Finding the biaxial strain in the plane normal to [001] that gives CaF2 (fluorite) the right volume per atom

At what biaxial strain in the plane normal to [001] does CaF2 (fluorite) arrive at a volume per atom of 13.05 Å³, give or take 0.10 Å³? The search below answers this with PBE calculations in the unnamed plane-wave code. Runs are available at -4.89, -0.29, 0 and +4.95 % and at no other settings.

A first calculation at 0 % yields 13.95 Å³. It is known that stretching a crystal usually gives it more volume. Since the value found so far is too high, the search shifts accordingly to -0.29 %, where the result is 13.89 Å³. On a linear estimate, the target lies at about -4.35 %. The nearest setting that can be used is -4.89 %, and it gives 12.98 Å³. The result sits close enough to the target to count as a hit, and the search finishes after three runs.